Matching a set value of elastic constant C12 in a screen of crystals of 5 elements

It was to be determined which of 12 crystals of 5 elements has an elastic constant C12 of 67.4 GPa within 8.0 GPa. Candidates were calculated one after the other using UPET at the PET-OMat-S level.

The table below gives the volume per atom of each candidate, as obtained in earlier calculations.

```
candidate             volume per atom (Å³)
LiFe3Co3Si2Ge2 (R3m)                12.065
NaLi2HfCuSe4 (P-42m)                26.525
Hf2TaNbCN3 (P4mm)                   11.478
Al4In2BiAs4P (P3m1)                 26.195
Zn3Cd3TeSe3S2 (P31m)                26.384
TaWMo2CN3 (P3m1)                    10.464
ZrHfAlAsTe2 (P-4m2)                 21.870
CoNiPdWSi8 (R3m)                    14.497
SrScMnFeO6 (R3)                     11.462
SrFeSnAsO6 (R3)                     13.461
ZnCuAgSiTe4 (I-4)                   28.995
NaLi2CuMoSe4 (P-42m)                24.997
```

Among crystals of 5 elements, a larger volume per atom has mostly been found together with a lower elastic constant C12 in earlier results. The choice of the next candidate is guided by this.

The first candidate was CoNiPdWSi8, for which an elastic constant C12 of 131.3 GPa was obtained.

A result above the target was obtained, so ZrHfAlAsTe2 was selected, having a larger volume per atom of 21.870 Å³. The calculation gave 67.6 GPa.

This crystal is therefore the one that was sought, and the search is ended.